A crystal with an elastic constant C13 of 36 GPa, within 4 GPa, is sought among 10 crystals of space group R3m. One candidate at a time is calculated with SevenNet-0 in SevenNet 0.13.0. Earlier calculations provide the mean nearest-neighbour distance for every candidate. The following table collects these values.

```
candidate    mean nearest-neighbour distance (Å)
MnInAsSe                                   2.607
CaZrO2F2                                   2.189
AlGa2In2As5                                2.522
MgZn3Se4                                   2.496
CaTiO2F2                                   2.082
YSc2Al2N5                                  2.193
CaHfO2F2                                   2.159
HfTiC2                                     2.077
Co3Ni3Pd                                   2.474
ZnNiTe2                                    2.526
```

Among crystals of space group R3m, a larger mean nearest-neighbour distance mostly goes with a lower elastic constant C13. This is known from earlier results. We use it to choose the next candidate. Starting with HfTiC2, the result is 144 GPa. Too high a result calls for a larger mean nearest-neighbour distance. The candidate ZnNiTe2, at 2.526 Å, gives 30 GPa. Drawing a straight line through the last two results gives a mean nearest-neighbour distance near 2.502 Å. MgZn3Se4, with a mean nearest-neighbour distance of 2.496 Å, is the nearest candidate left and yields 34 GPa. This crystal is the one that was sought. Its value matches the target of 36 GPa within the tolerance.